At which biaxial strain in the (001) plane does the band gap of W4Se3S5 (Pm) reach 0.62 eV, within 0.02 eV? Calculations with LDA in PySCF answer this. These calculations use structures that had already been relaxed with r2SCAN+D3(BJ). We are restricted to runs at 0, +1, +2 and +3 %.

At 0 %, the first calculation gives 0.90 eV. Next comes +1 %, which gives 0.80 eV. It is chosen because the first run, made at the extreme setting, gave a value that was too high, so only settings on the opposite side are left to try.

A linear estimate based on the last two runs gives about +2.8 %. Running at the nearest setting, +3 %, yields 0.46 eV. A straight line through the last two runs reaches the target at about +2.1 %. The nearest available setting is +2 %, which gives 0.63 eV. This meets the target of 0.62 eV within the tolerance, and the search ends.